Target: a lattice parameter c of 4.9353 Å ± 0.0020 Å for TaNbC (P3m1). Runs with PBEsol in Quantum ESPRESSO vary the share of Nb replaced by V until the target is met. Runs are possible only at 0, 11.11, 16.67 and 25 %.

The first try uses 11.11 % and yields 4.9129 Å. The result falls short of the target. With one run the direction is unknown, so the next run uses 0 %, which gives 4.9340 Å. The result is close enough to the target of 4.9353 Å. The search stops here.